We ask what biaxial strain in the (001) plane brings the volume per atom of Ti2TaNbSi8 (Pm) to 14.377 Å³, allowing a deviation of 0.010 Å³. The answer is sought through calculations with PBEsol in VASP 6.6.1. Runs are possible at no settings other than 0, +0.5, +1 and +1.5 %, so the question can be answered only to within the spacing of this set.

The first run, at 0 %, gives 14.291 Å³. It is known that stretching a crystal usually gives it more volume. With the current value too low, this fixes the side on which the search must continue, and the run with +1 % returned 14.476 Å³. On a linear estimate based on the last two runs the target lies at roughly +0.46 %. Of the settings available, +0.5 % comes closest, and there the result is 14.383 Å³. That is close enough to 14.377 Å³, so no further run is needed.